### Crystals that contain yttrium: search for a crystal with the required mean nearest-neighbour distance

This record covers a search among 14 crystals that contain yttrium for a mean nearest-neighbour distance of 2.42 Å within 0.04 Å. The mean nearest-neighbour distance of each candidate was calculated individually, using LAK in VASP 6.6.1. Known values of the mean atomic mass for the candidates are tabulated below.

| candidate | mean atomic mass (u) |
|---|---|
| YInN2 (R-3m) | 57.94 |
| YScIn2N4 (Cm) | 52.44 |
| YAlN2 (P3m1) | 35.98 |
| LuYO3 (P3m1) | 62.37 |
| YScO3 (P6_3/mmc) | 36.37 |
| LaYAl2O6 (P4/mmm) | 37.78 |
| YP (rock salt) | 59.94 |
| Y2SeO2 (P-3m1) | 57.76 |
| YScAl2O6 (P-3m1) | 28.38 |
| YAlNi (P-62m) | 58.19 |
| LuYF6 (P2/m) | 47.23 |
| Y2Sc2InN5 (R-3m) | 45.26 |
| YSn3 (Cu3Au type) | 111.26 |
| LaYSc2O6 (P3m1) | 41.37 |

Earlier results for crystals that contain yttrium showed that those with a higher mean atomic mass mostly had a larger mean nearest-neighbour distance. This trend was used to choose the next candidate. Run one was done for LuYF6 and gave 2.21 Å. Since the value fell short of the target, YAlNi was chosen for its higher mean atomic mass of 58.19 u. The result was 2.71 Å. The last two results, joined by a straight line, indicated a mean atomic mass of roughly 51.83 u. The next candidate was YScIn2N4 (52.44 u), giving 2.32 Å. A straight-line estimate through the two latest results pointed to a mean atomic mass near 53.91 u. Among the candidates left, Y2SeO2 (57.76 u) was closest. Its result was 2.44 Å. The requirement was met, and no further crystals were examined.